Here 13 crystals of space group P2/m are checked one at a time for a Debye temperature of 531 K, to within 20 K, using SevenNet-l3i5 in SevenNet.

From earlier calculations, we already know the mean nearest-neighbour distance of every candidate. The table lists them.

| candidate | mean nearest-neighbour distance (Å) |
|---|---|
| YAl2GaN4 | 2.0912 |
| FeNiPt2 | 2.6564 |
| TiTaV2C4 | 2.1230 |
| TaNbMo2 | 2.7710 |
| Mn3Co2Pt5 | 2.6322 |
| Ge6Se5S | 2.8065 |
| HfZn4SnO8 | 1.9842 |
| ZrHfCN | 2.2943 |
| Mg4HfSnO8 | 2.0545 |
| Al4Co3Ni2Ru3 | 2.4868 |
| MgSnPb4S6 | 2.8362 |
| YSc4GaN6 | 2.2380 |
| FeCoNiPd | 2.5753 |

Earlier results for crystals of space group P2/m show that those with a larger mean nearest-neighbour distance mostly have a lower Debye temperature. We use this to choose the next candidate. We start with TiTaV2C4 and get 696 K. Since the result is too high, we turn to Al4Co3Ni2Ru3, which has a larger mean nearest-neighbour distance (2.4868 Å). It gives 436 K. By a linear estimate, the target needs a mean nearest-neighbour distance of about 2.3539 Å. Among the remaining crystals, ZrHfCN is closest at 2.2943 Å. Its result is 524 K. Found it after three runs. The search ends.